This search looks for a crystal with a band gap of 2.25 eV, within 0.10 eV, among 14 crystals that contain selenium. Each candidate in turn gets an HSE06 calculation in VASP. All calculations use structures relaxed beforehand with PBEsol. The mean atomic mass of each candidate is already known and appears in the table below.

| candidate | structure | mean atomic mass (u) |
|---|---|---|
| Pt4TeSe7 | Cm | 121.7 |
| Na2Ge2Se5 | Cmcm | 65.1 |
| MnCd2Te2Se | Imm2 | 102.3 |
| SnPb2TeSe2 | Imm2 | 136.4 |
| LiAsSe2 | Cc | 60.0 |
| La2CuAgSe4 | Pma2 | 95.6 |
| Mg2SeS | P-4m2 | 39.9 |
| Cd4Te3Se | Cc | 113.9 |
| InSe | NiAs type | 96.9 |
| ZnCd2SeS2 | Imm2 | 72.2 |
| LaSe | rock salt | 108.9 |
| ScGe2BiTe4Se | Cm | 109.8 |
| ZnBe3Se2S2 | R3m | 39.3 |
| HgSe | rock salt | 139.8 |

For crystals that contain selenium, earlier results indicate that the mean atomic mass and the band gap mostly move in opposite directions. The search therefore picks candidates by their mean atomic mass.

The search begins with Cd4Te3Se. Its band gap comes out at 1.43 eV.

This is too low, so the next candidate has a lower mean atomic mass: La2CuAgSe4, at 95.6 u. It gives 1.76 eV.

We next calculate Na2Ge2Se5, whose mean atomic mass of 65.1 u lies nearest to the estimate of about 68.4 u from a straight line through the last two results. It gives 2.65 eV.

The last two results suggest, by a linear estimate, a mean atomic mass of about 78.8 u, so the next candidate is ZnCd2SeS2 (72.2 u). Its result is 2.23 eV.

With this result, the crystal matches the target, and the search finishes.